Tuning the band gap of CdTe (zinc blende) by means of the share of Cd replaced by Be

At what share of Cd replaced by Be does the band gap of CdTe (zinc blende) reach 1.2 eV, to within 0.1 eV? This is answered with a series of PBEsol calculations in Quantum ESPRESSO. The permitted settings are fixed at 0, 25, 75 and 100 %, and no other values can be requested.

Starting at 75 % gives a value of 1.7 eV. This is too high, and one run does not show which way to go, so a second run is made at 100 %. It gives 1.8 eV. The value has moved further from the target, so the search continues on the other side, at 25 %. The result is 1.2 eV. With this value inside the tolerance, the workflow finishes.

The table below lists every run described above, in the order in which it was carried out.

| share replaced (%) | band gap (eV) |
|---|---|
| 75 | 1.7 |
| 100 | 1.8 |
| 25 | 1.2 |